Calculations with GFN1-xTB in tblite 0.8.0 serve to establish the strain along [100] under uniaxial stress at which B3AsN2 (I-4m2) attains a volume per atom of 8.131 Å³, within 0.009 Å³. The available runs are restricted to the settings -3, -2, -1 and 0 %.

A first calculation at 0 % gives 8.249 Å³. It is known that stretching a crystal usually gives it more volume. With the present value too high, the appropriate next setting is −1 %, and it gives 8.192 Å³. A linear estimate from the last two runs places the target near −2.1 %. The closest setting available, −2 %, yields 8.135 Å³. This meets the target within the tolerance, and the search is concluded.